The biaxial strain in the (001) plane required for HfCl4 (P2/c) to have a density of 3.973 g/cm³, within a tolerance of 0.010 g/cm³, is found through a series of PET-MAD-S 1.6+D3(BJ) calculations in UPET. Runs can be carried out at -2, -1, 0, +1 and +2 %, and at no other setting.

The opening run is made at +2 % and gives 3.787 g/cm³. The value obtained so far is too low. Since stretching a crystal usually lowers its density, the next run uses +1 %, which gives 3.848 g/cm³. By a linear estimate through the last two points, the target lies at about -1.0 %. The next run therefore uses -1 % and gives 3.970 g/cm³. With the result inside the tolerance, the search is complete after three runs.